# Finding the biaxial strain in the (110) plane that gives LiMg6InO8 (P4/mmm) a target minimum direct gap

For LiMg6InO8 (P4/mmm), I searched for the biaxial strain in the (110) plane that brings the minimum direct gap to 3.335 eV ± 0.010 eV. All runs used LAK in VASP 6.6.1. Before these calculations, I relaxed all structures with PBE. Calculations can be carried out at -0.75, 0, +0.75 and +1.5 % and at no other setting.

I began with a run at 0 %, which gave 3.568 eV. The value is above the target. To find the direction, I tried -0.75 %, which gave 3.584 eV. Wrong direction. The run at +0.75 %, on the other side, gave 3.454 eV. A straight line through the last two runs reaches the target at about +2.12 %. The nearest available setting is +1.5 %, which gave 3.337 eV. The result lies within the tolerance of the target, so no further runs are needed.